The electronic permittivity of CsF (rock salt) is to be brought to 2.385, within 0.004, by choosing the biaxial strain in the (001) plane. Calculations use PBEsol in VASP. Only the settings 0, +1.5, +3 and +4.5 % are available for calculation.

Starting at 0 %, the result is 2.417. A value that is too high at the end of the range leaves only one direction open. This was the case for the first run. The next run used +1.5 %. The calculation gave 2.387. This is within the tolerance. The search is complete.